The task was to determine the thickness of a film with (11-20) faces that brings the band gap of SnPbSe2 (R-3m) to 0.710 eV within 0.040 eV. I used PBE in the unnamed code for this. As it stands, we can compute results at 4.3, 8.7, 13 and 17.3 Å and at no other settings.

A first run at 8.7 Å gave a value of 0.967 eV. This value is too high. As one run does not show which way to go, I tried 4.3 Å next, which gave 1.300 eV. Since the last step led away from the target, I went to the other side, to 13 Å, obtaining 0.731 eV. As this is within the tolerance, no further runs were needed. The search took three runs in total.